Goal: among 15 crystals of two elements, find one with a density of 6.06 g/cm³ (tolerance 0.60 g/cm³). Each candidate is calculated separately in the unnamed plane-wave code at the PBE level. Listed below is the mean atomic mass of every candidate, known in advance.

| candidate | structure | mean atomic mass (u) |
|---|---|---|
| TaSb | zinc blende | 151.35 |
| Mg2Se | F-43m | 42.53 |
| RhSb | zinc blende | 112.34 |
| HfB4 | R-3m | 44.35 |
| GaAs4 | P6/mmm | 73.88 |
| AlO2 | Cmmm | 19.66 |
| TaF | P6/mmm | 99.97 |
| HfB | zinc blende | 94.65 |
| BeRe2 | rutile | 127.14 |
| Ca2B5 | P6/mmm | 19.17 |
| Rh2Ir3 | P6_3/mmc | 156.50 |
| Rb3Zn | I4/mmm | 80.45 |
| Zr2Ge | Cmmm | 85.03 |
| W3O | Pm-3n | 141.88 |
| GaCd | CsCl type | 91.07 |

Among crystals of two elements, a higher mean atomic mass mostly goes with a higher density, according to earlier results. The choice follows this.

For Rb3Zn, taken first, the density is 2.06 g/cm³. To bring the value up, RhSb is chosen (mean atomic mass 112.34 u, higher). Result: 7.25 g/cm³. A straight line through the last two results puts the target at a mean atomic mass of about 105.03 u. Nearest among those left is TaF (99.97 u), which gives 11.14 g/cm³. The rule of thumb fails for TaF: its result lies further off. The mean atomic mass is only a rough guide. To bring the value down, Zr2Ge is chosen (mean atomic mass 85.03 u, lower). Result: 5.95 g/cm³. This crystal fits the target, and the search ends after four runs.